This search covers 8 crystals that contain phosphorus. The goal is a band gap of 10.198 eV within 0.010 eV, and we calculate candidates one at a time using evGW@r2SCAN in VASP. The crystal structures used here had been relaxed beforehand with PBEsol.

Below is the mean atomic mass for all candidates, known before the search starts.

| candidate | structure | mean atomic mass (u) |
|---|---|---|
| ZnSiP2 | I-42d | 38.9 |
| ZnSiAsP | I2_12_12_1 | 49.8 |
| Zn2Si2AsP3 | C2 | 44.3 |
| AlGaAsP | Pmm2 | 50.7 |
| Li3PO4 | Pmn2_1 | 14.5 |
| Al3In2As4P | Imm2 | 64.1 |
| Zn2Si2As3P | C2 | 55.3 |
| B3AsP2 | Pmm2 | 28.2 |

In earlier results for crystals that contain phosphorus, the ones whose mean atomic mass is higher mostly have a band gap that is smaller, so the mean atomic mass is a useful guide here. To start, we calculate ZnSiP2 and get 2.092 eV. That is too low, so a crystal with a lower mean atomic mass is next: Li3PO4, whose mean atomic mass is 14.5 u. It gives 10.192 eV. That fits the target of 10.198 eV, so this crystal is the answer.